Runs with PBE in VASP are used to find the strain along [001] under uniaxial stress at which BaSrZrTiO6 (Pmm2) reaches a density of 5.521 g/cm³. A deviation of up to 0.005 g/cm³ is accepted. The runs are limited to -1.5, -0.75, 0, +0.75 and +1.5 %.

We start at +0.75 %. The result is 5.449 g/cm³. The value so far is too low. We know that stretching a crystal usually lowers its density. This points to −0.75 % as the next setting. It gives 5.497 g/cm³. A straight line through the two latest points suggests −1.50 %. Running at −1.5 %, as close as the settings allow, gives 5.521 g/cm³. This falls within the tolerance of the target value, 5.521 g/cm³. The search ends after three runs.